**Screening crystals that contain zirconium for a given shear modulus**

Aim: among 10 crystals that contain zirconium, find one with a shear modulus of 98.1 GPa (tolerance 3.0 GPa). Each candidate is calculated in turn with PET-OMat-S, using UPET 0.3.1.

The candidates and their formation energies, known from earlier runs:

\begin{tabular}{lrr}
\hline
candidate & structure & formation energy (eV/atom) \\
\hline
ZrTiAs2 & P-6m2 & -1.019 \\
ZrHf2W3N6 & P-6 & -1.081 \\
ZrW3N4 & P3m1 & -0.327 \\
ZrFe2Sn & Heusler & -0.224 \\
ZrTiNbN3 & I4mm & -1.485 \\
Zr4Co4Bi3Sb & P-43m & -0.499 \\
Zr4VN5 & R-3m & -1.627 \\
ZrPt4MoSi6 & Pm & -0.629 \\
ZrWSi2Ge2 & C2 & -0.272 \\
ZrHf2Ti2N5 & Imm2 & -1.776 \\
\hline
\end{tabular}

Within crystals that contain zirconium, earlier results suggest that a higher formation energy mostly means a lower shear modulus. Candidates picked with that in mind.

1. For ZrTiNbN3, taken first, the calculated shear modulus is 111.9 GPa.
2. That is above the target. Moved to a higher formation energy with ZrHf2W3N6, at -1.081 eV/atom. Result: 145.7 GPa.
3. ZrHf2W3N6 breaks the rule of thumb, moving away from the target. So the formation energy does not settle the matter by itself. Carrying on. Going to a higher formation energy because the value is too high: ZrFe2Sn, formation energy -0.224 eV/atom, result 96.8 GPa.

This crystal meets the target of 98.1 GPa. Search ended after three runs.